Calculations with r2SCAN, run in VASP 6.6.1, are used here to find the biaxial strain in the (001) plane that brings the volume per atom of MgO (rock salt) to 9.33 Å³ within 0.02 Å³. Runs are possible at -1.6, -0.8, 0, +0.8 and +1.6 %, and at no other settings.

The first run, at 0 %, gives 9.23 Å³. The result so far is too low, and physics points the way: stretching a crystal usually gives it more volume. Moving accordingly to +0.8 % gives 9.33 Å³. With that, the target of 9.33 Å³ is met within the tolerance after two runs.